**Finding the number of layers that gives SnSeS (P3m1) a chosen minimum direct gap**

In this example we want to find the number of layers at which the minimum direct gap of SnSeS (P3m1) comes to 1.32 eV, within 0.04 eV. We answer this with calculations using r2SCAN+D3(BJ) in VASP 6.6.1. Only 1, 2, 3 and 5 layers are available as settings for the runs, and any answer must be chosen from among them.

We begin with a first run at 2 layers, which gives 1.54 eV. The value is above the target. Since one run does not show the direction, we try 5 layers next and get 0.90 eV. The target is bracketed by the runs at 2 layers and 5 layers. A run at 3 layers, between them, gives 1.33 eV. The result lies within the tolerance, which means the search is finished. Reaching 1.32 eV took three runs.